Searching crystals of four elements for a given effective electron mass

Here the task is to find, among 10 crystals of four elements, a crystal whose effective electron mass is 0.34 mₑ, with a tolerance of 0.05 mₑ. Each candidate is calculated separately with HISS, running the unnamed code. For the structures I relied on a prior relaxation with HSE06, a separate method from the one behind these numbers.

Earlier calculations give me the band gap for each candidate, as follows.

| candidate | structure | band gap (eV) |
|---|---|---|
| Cd2SiSnP4 | I-4 | 2.4 |
| BeAg2SnS4 | I-4 | 2.7 |
| La3LuAl4O12 | Im-3m | 5.6 |
| LaLu3Al4O12 | Im-3m | 5.5 |
| La2MgHfO6 | R-3 | 7.2 |
| Mg2CdHgTe4 | P3m1 | 1.6 |
| AlAgHg2S4 | I-42m | 2.0 |
| Al3AgP2Te2 | P-4m2 | 1.5 |
| MgMnW2O8 | P-1 | 4.1 |
| Y2ZnNiO6 | R-3 | 3.2 |

For crystals of four elements, I know from earlier results that the effective electron mass mostly rises with the band gap. Where I need a larger effective electron mass, I pick a candidate whose band gap is larger.

To begin, I calculate Mg2CdHgTe4 and obtain an effective electron mass of 0.13 mₑ. Since the value lies below the target, I choose a crystal with a larger band gap. This is Cd2SiSnP4 (2.4 eV), which gives 0.20 mₑ. Drawing a straight line through the two latest points, I expect the target at a band gap of about 4.0 eV. I take MgMnW2O8, at 4.1 eV, the nearest one left, and obtain 2.07 mₑ. A linear estimate from the last two runs gives a band gap of about 2.5 eV. The closest candidate still available is BeAg2SnS4, at 2.7 eV, and it comes out at 0.25 mₑ. A straight line through the last two results puts the target at a band gap of about 2.8 eV. Of the crystals left, Y2ZnNiO6 comes nearest, at 3.2 eV, and it gives 1.47 mₑ. I was aiming for 0.34 mₑ. By the guiding rule and what I have computed, the band gap of the crystal I am after should lie between 2.7 eV and 3.2 eV. None of the remaining candidates sits in that interval, so I end the search. The closest was BeAg2SnS4, at 0.25 mₑ.